**Search over pressure for a target lattice parameter b of Te6H2C7 (P-1)**

Calculations with the unnamed code at the r2SCAN+D3(BJ) level are used to find the pressure at which Te6H2C7 (P-1) has a lattice parameter b of 6.6017 Å ± 0.0200 Å. The permitted settings are 0, 1.5, 3 and 4.5 GPa. No other values can be requested.

A first calculation at 0 GPa gives 6.9002 Å. 3 GPa is chosen next. The value so far is too high, and pressure usually shortens the lattice parameters. The run with 3 GPa gives 6.6585 Å. The last step moved in the right direction but not far enough. The next run, at 4.5 GPa, gives 6.5968 Å. This is within the tolerance, and the search ends.